Calculations with HSE06 in VASP 6.6.1 determine the biaxial strain in the (001) plane at which the band gap of Ge4Sn3Te6Se (Cm) comes to 0.447 eV, within 0.020 eV. All calculations use structures relaxed earlier with r2SCAN. Calculations are available only at -3, -2, -1 and 0 %.

The first run, at 0 %, gives 0.575 eV. Since the first run, at an extreme setting, came out too high, only the settings on one side remain. Setting -1 % follows and gives 0.452 eV. The target 0.447 eV is met within the tolerance, which ends the search after two runs.